The question is which of 8 crystals of space group Pmmm that contain germanium has a density of states near the Fermi level of 0.678 states/eV per atom, within 0.006 states/eV per atom. We calculate the density of states near the Fermi level with PBEsol in FLEUR MaX-R8.1, one candidate at a time. Before these calculations, the structures had already been relaxed with r2SCAN. To guide the choice, the table gives the mean atomic mass of every candidate, which we already have.

| candidate | mean atomic mass (u) |
|---|---|
| Ti3TaSi2Ge2 | 65.75 |
| TiTaSiGe | 82.38 |
| Cd2Ge2TeS3 | 74.23 |
| Ti2SiGe | 49.11 |
| HfTi3Ge4 | 76.58 |
| Ti3NbSi2Ge2 | 54.74 |
| Ti3VSi2Ge2 | 49.50 |
| ZrTiSiGe | 59.95 |

A useful guide comes from earlier results for crystals of space group Pmmm that contain germanium: where the mean atomic mass is higher, the density of states near the Fermi level is mostly lower.

A first run for ZrTiSiGe yields 0.537 states/eV per atom. Since the value is too low, we picked Ti3VSi2Ge2, which has a lower mean atomic mass of 49.50 u. The result is 0.678 states/eV per atom. The result lies close enough to 0.678 states/eV per atom, which makes this crystal the one we wanted. The search ended after two runs.